Reaching a target Fermi velocity in TaVSiC (R3m) by varying the strain along [0001] under uniaxial stress

The task is to find the strain along [0001] under uniaxial stress that brings the Fermi velocity of TaVSiC (R3m) to 3.612 ×10⁵ m/s, within 0.010 ×10⁵ m/s. Each run is a PBE calculation in ABINIT. Runs are available only at -2, -1, 0, +1 and +2 %.

The search starts at 0 %, which gives 3.495 ×10⁵ m/s. The value lies below the target. One point does not fix the direction. So we try −2 % next, which gives 3.612 ×10⁵ m/s. That result is close enough to the target of 3.612 ×10⁵ m/s. The search stops here.